Goal: find the pressure at which the band gap of Ta2Pb2O7 (Fd-3m) reaches 1.583 eV, within 0.008 eV. Calculated with AM05 in VASP 6.6.1. The available settings are 0, 3, 6 and 12 GPa. Nothing in between can be run.

Initial setting 6 GPa. Got 1.510 eV. Value too low so far. Direction unknown, so tried 3 GPa. Got 1.548 eV. A line through the last two points hits the target near 0.2 GPa. Closest option is 0 GPa. Got 1.587 eV. This is within the tolerance of the target. The search ends.